This section determines the strain along a shortest lattice vector under uniaxial stress at which WMoSe2S2 (single layer) has an electron affinity of 3.929 eV, within 0.009 eV, using HSE06 in VASP. Geometries come from an earlier relaxation with PBE. Runs are restricted to 0, +0.8, +1.6 and +3.2 %, and no intermediate settings can be computed.

With the first setting, +1.6 %, the value is 3.971 eV. Too high so far. A single run cannot show the direction, so the next run is at +0.8 %, which gives 3.929 eV. This lies within the tolerance, and the search ends here.